MnNiSb (half-Heusler): adjusting strain along [001] under uniaxial stress to reach a set mean nearest-neighbour distance

The mean nearest-neighbour distance of MnNiSb (half-Heusler) should come to 2.5257 Å, within 0.0005 Å. The strain along [001] under uniaxial stress that achieves this is sought with PBEsol in GPAW. The available settings are -1.2, 0, +1.2 and +2.4 %, and nothing in between can be run.

A first calculation at 0 % returns 2.5183 Å.

Current value: too low. It is known that stretching a crystal usually moves its atoms apart. Accordingly, +1.2 % comes next and gives 2.5218 Å.

From the last two runs, a linear estimate gives roughly +2.5 %. +2.4 % is the nearest setting on offer, and it yields 2.5256 Å.

This lies within the tolerance. Done in three runs.